Here the biaxial strain in the (001) plane is varied until the density of SiGeSn2 (Pmm2) lies within 0.004 g/cm³ of 5.177 g/cm³. Every run uses LDA and the program GPAW. We are restricted to the settings -0.5, 0, +0.5 and +1 %, since runs are possible at these and at no others.

The opening run is made at -0.5 %, and it returns 5.263 g/cm³.
It is known that stretching a crystal usually lowers its density. With the present result too high, that points us towards +0.5 %, and the calculation there gives 5.206 g/cm³.
A linear estimate from the last two runs puts the target at roughly +1.01 %. The nearest setting we can use is +1 %, and there the result is 5.179 g/cm³.
This lies within the tolerance, so we are finished after three runs.